The question is which of 9 films with (11-20) faces that contain tellurium reaches an ionisation energy of 4.5 eV, within 0.1 eV. I compute the candidates one by one with LDA in GPAW 26.7.0. Before these calculations, the structures were relaxed with PBEsol.

From earlier calculations, I already have the band gap for every candidate:

| candidate | crystal structure | film | band gap (eV) |
|---|---|---|---|
| Pb2TeSe(11-20) | R-3m | 8.9 Å | 0.90 |
| MgCdTeS(11-20) | P3m1 | 8.6 Å | 1.77 |
| ScInTeS(11-20) | – | 7 Å, Te at the surface | 0.75 |
| LiInTe2(11-20) | P3m1 | 9.0 Å | 0.98 |
| Hg3Te2Se(11-20) | P3m1 | 9.1 Å | 0.56 |
| Cd3TeSe2(11-20) | P3m1 | 8.8 Å | 1.20 |
| ZnTe(11-20) | wurtzite | 10.7 Å | 1.84 |
| GeSnTe2(11-20) | C2/m | 8.6 Å | 0.44 |
| GeTe(11-20) | R3m | 8.3 Å | 0.62 |

I chose candidates with this in mind: among films with (11-20) faces that contain tellurium, earlier results show that the ionisation energy is mostly higher where the band gap is larger. For MgCdTeS(11-20), the first candidate, I get 6.0 eV. The result is too high. I move to a smaller band gap and try GeSnTe2(11-20) (0.44 eV), which gives 4.5 eV. This crystal meets the target of 4.5 eV, which ends the search.